We want the pressure that brings the maximum atomic spin moment of VMnO3 (R-3) to 4.030 μB. A deviation of up to 0.006 μB is accepted. The runs use PBE, in VASP 6.6.1. Calculations can be run at 0, 1.5, 3 and 6 GPa, and at no other setting.

A first calculation at 0 GPa gives 4.096 μB. Starting at an extreme setting gave a value that was too high. Only one direction is now open. The next run uses 3 GPa and returns 4.034 μB. This meets the target of 4.030 μB. We stop here.